At which biaxial strain in the (110) plane does the band gap of ZnSiAs2 (I-42d) hit 0.691 eV, within 0.030 eV? We find out by running PBEsol calculations in GPAW. Keep in mind that the calculations can only be done at -3.6, -2.4, -1.2 and 0 %.

First up is -1.2 %, giving 0.894 eV. Too high so far. One run is not enough to know which way to go, so a second one at 0 % follows, giving 1.029 eV. That moved away from the target, so we switch to the other side and try -2.4 %. Result: 0.703 eV. The search ends here, since this is within the tolerance. Total: three runs.

The runs described above are gathered in the following table, listed in the order they were run.

| strain (%) | band gap (eV) |
|---|---|
| -1.2 | 0.894 |
| 0 | 1.029 |
| -2.4 | 0.703 |